At which biaxial strain in the (0001) plane does the density of SrSb2O6 (P-31m) reach 5.227 g/cm³, within 0.009 g/cm³? This is determined here through CHGNet 0.3.0 calculations in the chgnet package. The admissible settings are limited to -1.5, 0, +1.5 and +3 %.

At 0 %, the initial calculation yields 5.288 g/cm³.

At this stage the result is too high. It is known that stretching a crystal usually lowers its density. The search therefore moves to +1.5 %, where the value is 5.222 g/cm³.

This meets the target within the tolerance. The search concludes after two runs.

Interpolation between the calculated points gives about +1.39 % for a value of exactly 5.227 g/cm³.